For Nb2O5 (Cmmm), we look for the strain along [100] under uniaxial stress at which the transverse strain comes to 0.3 %, within 0.1 %. Each run is a calculation with SevenNet-l3i5 in SevenNet. Calculations are available only at the following settings: -2.4, -1.2, +1.2 and +2.4 %.

The first run, at +2.4 %, gives -0.7 %. The value so far is too low. Since a crystal that is stretched in one direction usually shrinks across it, the next setting should lie on the side this indicates, so we try -1.2 %. It gives 0.4 %.

That is close enough to 0.3 %, and the search stops after two runs. By interpolation between the runs, we can estimate that exactly 0.3 % is reached at about -0.87 %.